Which of these 13 crystals with the cubic Laves structure has a longitudinal speed of sound of 3.599 km/s, within 0.060 km/s? Each candidate is calculated in turn, with PET-OMAD-S in UPET.

Below is the mean nearest-neighbour distance for each candidate, taken from earlier calculations.

| candidate | mean nearest-neighbour distance (Å) |
|---|---|
| TaV2 | 2.6352 |
| NaSb2 | 3.3210 |
| SrPd2 | 2.9074 |
| NaZn2 | 2.8182 |
| Cu2Pt | 2.4967 |
| MgCu2 | 2.5927 |
| MgW2 | 2.8098 |
| LaAg2 | 3.0313 |
| ZrW2 | 2.8348 |
| CaIr2 | 2.7982 |
| LaIr2 | 2.8638 |
| KSb2 | 3.3817 |
| NaAg2 | 2.9352 |

For crystals with the cubic Laves structure, a larger mean nearest-neighbour distance mostly goes with a lower longitudinal speed of sound. We use this to pick the next candidate.

LaAg2 is calculated first. It gives 3.187 km/s. The last result is too low. So a crystal with a smaller mean nearest-neighbour distance is next: ZrW2, with 2.8348 Å. It gives 4.674 km/s. The last two results define a straight line. It meets the target near a mean nearest-neighbour distance of 2.9769 Å. Closest left: NaAg2, at 2.9352 Å, giving 3.637 km/s. The tolerance is met, so this is the crystal we wanted.